**Data for SrTiO3 (cubic perovskite): volume per atom against strain along [111] under uniaxial stress**

Sought: the strain along [111] under uniaxial stress that gives SrTiO3 (cubic perovskite) a volume per atom of 12.111 Å³, within 0.010 Å³. All runs were made with PBE in Quantum ESPRESSO 7.5. No settings other than -1.6, -0.8, 0, +0.8 and +1.6 % were considered in the calculations.

First, a run at 0 % is performed, giving 12.161 Å³. The next run used -1.6 %, which gave 12.058 Å³. This setting was chosen on the side indicated by physics, since stretching a crystal usually gives it more volume and the preceding value was too high. A straight line through the last two runs reaches the target at about -0.78 %. The nearest available setting is -0.8 %, which gives 12.108 Å³. This value lies within the tolerance, so the search was concluded after three runs.